We search 13 crystals of three elements for a density of 7.006 g/cm³, allowing 0.300 g/cm³ either way. One candidate at a time, the density is calculated with PBEsol in VASP 6.6.1.

The mean atomic mass of the candidates is already available and is listed here.

| candidate | structure | mean atomic mass (u) |
|---|---|---|
| ZnAl4Cu | I422 | 39.5 |
| Ga6InAs7 | R3m | 75.5 |
| ZnCd3Se4 | Pmc2_1 | 89.8 |
| Zn4Te3S | P-43m | 84.5 |
| HfMnB | P-62m | 81.4 |
| Li2AgF6 | Cmmm | 26.2 |
| TaNbMo4 | F-43m | 109.6 |
| Zr4C3N | Pm-3m | 51.9 |
| Ca3WO6 | R-3 | 40.0 |
| Sn5TeSe4 | C2/m | 103.7 |
| Sc3In5N8 | P-4 | 51.3 |
| V2MoO6 | P4_2/mnm | 32.6 |
| TiSn5N8 | F-43m | 53.8 |

We can use what earlier results tell us about crystals of three elements. In these, the ones with a higher mean atomic mass mostly also have a higher density, and this steers the search.

Our first calculation is for Li2AgF6, with a result of 3.897 g/cm³. The value lies below the target, so we turn to TiSn5N8, whose mean atomic mass of 53.8 u is higher. It comes out at 6.979 g/cm³. This is the crystal that meets the target, found after two runs.